The aim here is to find the biaxial strain in the (010) plane at which Cd6TeSe5 (Cm) has a minimum direct gap of 0.828 eV, give or take 0.020 eV, using calculations with GLLB-SC in GPAW 26.7.0. The structures used here come from an earlier relaxation with r2SCAN, a different method from the one used for the values. Any answer has to come from a short list, since runs are available at 0, +0.75, +1.5 and +2.25 % and nowhere in between.

A first calculation at 0 % comes out at 1.044 eV. The search began at an extreme setting, and the result came out too high. That leaves settings on one side only. Trying +1.5 % next gives 0.828 eV. Close enough to the target of 0.828 eV, that result ends the search.